The aim is to find the biaxial strain in the (001) plane at which NaV4SbO12 (P-1) has a band gap of 1.52 eV, to within 0.01 eV. Calculations were carried out with PBEsol in Quantum ESPRESSO. Calculations are available only at 0, +1, +2 and +3 %.

The search begins at 0 %, where the result is 1.40 eV.

The value from the first run, taken at an end of the range, was too low. Since the search cannot go further in that direction, it proceeds to +1 %, where the value is 1.46 eV.

Fitting a straight line to the two most recent points suggests about +2.0 %. The closest setting that can be used is +2 %, where the result is 1.52 eV.

The tolerance is satisfied with this run, which concludes the search after three runs.

The following table gives all runs described above, in the order in which they were made.

<table>
<tr><th>strain (%)</th><th>band gap (eV)</th></tr>
<tr><td>0</td><td>1.40</td></tr>
<tr><td>1</td><td>1.46</td></tr>
<tr><td>2</td><td>1.52</td></tr>
</table>